Search over 11 crystals that contain nitrogen for a band gap of 2.57 eV within 0.10 eV. Method: HSE06@PBE in GPAW, one candidate per run. All structures had been relaxed with PBE first.

Each candidate's mean atomic mass is known beforehand and given below.

```
candidate	structure	mean atomic mass (u)
AlGaBN3	C222_1	24.92
Y2GaN3	P-3m1	48.26
YAl2N3	P3m1	30.82
Ga3InN4	Pm	47.50
Ba2H3NO6	P-62m	32.31
Al2GaN3	P-3m1	27.62
Cs2Zn3TeN2	P6/mmm	77.20
Ga3AlN4	Pm	36.52
WN2	Fd-3m	70.62
YAl2InN4	Cm	39.21
YGaInN3	Cc	52.58
```

For crystals that contain nitrogen, earlier results link a higher mean atomic mass mostly to a smaller band gap. The next candidate is picked accordingly.

For WN2, tried first, the band gap comes out at 1.56 eV.

The result is too low. YGaInN3, with the lower mean atomic mass of 52.58 u, follows and gives 2.62 eV.

This matches 2.57 eV within the tolerance, so this crystal is the one looked for.